## A crystal with a set band gap among crystals that contain sodium

Target: a band gap of 0.80 eV, within 0.10 eV. Candidates: 13 crystals that contain sodium. Method: PBEsol in VASP, one candidate per run. For each candidate, the formation energy from earlier calculations is as follows:

```
candidate	formation energy (eV/atom)
NaAlTe2 (I4/mcm)	-0.649
Na4I2O (I4/mmm)	-1.373
Na5Cd2As3 (I4/mmm)	-0.314
Na4LiF5 (R-3m)	-2.743
NaYZr2O6 (Pmm2)	-3.197
K3NaIn4Te8 (P422)	-0.642
NaZnF3 (cubic perovskite)	-2.436
Na2CdCl4 (Pbam)	-1.535
Na3SbO4 (P2/c)	-1.732
Na4H3F (Pm-3m)	-0.832
Na3Ca2Cl7 (I4/mmm)	-1.997
Na4MnSiF12 (R-3m)	-2.815
Na3LiV4O12 (C2)	-2.364
```

Earlier results for crystals that contain sodium show that a higher formation energy mostly goes with a smaller band gap. This guides the choice. First calculated is Na3SbO4: 2.26 eV. A higher formation energy should lower the result, so NaAlTe2 (-0.649 eV/atom) follows and gives 1.23 eV. Since the result lies above the target, Na5Cd2As3 comes next, with a higher formation energy of -0.314 eV/atom. Its value is 0.00 eV. Drawing a straight line through the two latest points gives a formation energy near -0.532 eV/atom, so K3NaIn4Te8 (-0.642 eV/atom) is next. It gives 0.79 eV. That matches the target of 0.80 eV, so this is the crystal sought. The search ends after four runs.